# The density of K3Ta3B2O12 (P-62m) as a function of share of K replaced by Rb: locating a target value

We look for the share of K replaced by Rb that brings the density of K3Ta3B2O12 (P-62m) to 5.7 g/cm³, allowing a tolerance of 0.1 g/cm³. The calculations use PBEsol in SIESTA 5.4.2. Since calculations could be done at 0, 33.3, 66.7 and 100 % only, the question must be answered among these values.

Starting at 100 %, we find 6.3 g/cm³. The first run used a setting at the end of the available range, and its result was too high. Only settings on one side therefore remain, and the next to try is 33.3 %, which gives 5.8 g/cm³. The result is therefore acceptable and no further runs are needed.